**Finding the pressure that gives CoI2 (CdI2 type) a target density of states near the Fermi level**

The task is to find the pressure that gives CoI2 (CdI2 type) a density of states near the Fermi level of 0.782 states/eV per atom, to within 0.005 states/eV per atom. The runs use rev-vdW-DF2 in VASP. Calculations are available only at the following settings: 0, 0.5, 1 and 2 GPa.

Starting at 0 GPa, the run gives 0.837 states/eV per atom.

Starting at an extreme setting gave a value above the target. The remaining candidates therefore all lie on one side, and 0.5 GPa is tried next. The result is 0.807 states/eV per atom.

The linear estimate from the last two runs is about 0.92 GPa. We take 1 GPa, the nearest setting available, and obtain 0.779 states/eV per atom.

With this value inside the tolerance, no further runs are needed.